Identification of a crystal with a target band gap among crystals of space group P31m

Which of the 13 crystals of space group P31m has a band gap of 0.828 eV? A result within 0.100 eV is accepted, and the band gap is obtained for each candidate separately from LDA calculations in CP2K.

Below, each candidate is listed together with its known mean atomic mass.

```
candidate,mean atomic mass (u)
Al2InB3N6,23.8
In6As5N,89.8
Si5GeSn3C9,37.6
Si5GeC6,23.8
Si6GeC5,25.1
Al2Ga3InP3N3,42.7
Al3Ga2InN6,34.9
ScIn5N6,58.6
Cu6I3Br2F,78.4
AlGa2In3Sb6,103.5
MgZn2Cd3Te6,104.8
SiGe5Sn3C9,47.5
Ge5SnC6,46.2
```

Earlier results for crystals of space group P31m show that those with a higher mean atomic mass mostly have a smaller band gap. This is used to guide the choice of the next candidate.

For Al2InB3N6, taken first, the band gap comes out as 3.209 eV. The value lies above the target. A candidate with a higher mean atomic mass is therefore needed, and In6As5N, with 89.8 u, is calculated, giving 0.000 eV. From a linear estimate based on the last two results, the target should be met at a mean atomic mass near 72.8 u. The closest candidate left is Cu6I3Br2F, with 78.4 u, for which 0.000 eV is obtained. A value below the target calls for a crystal with a lower mean atomic mass. The choice falls on ScIn5N6 (58.6 u), which yields 0.808 eV. Since the target of 0.828 eV is met within the tolerance, this crystal is taken as the answer.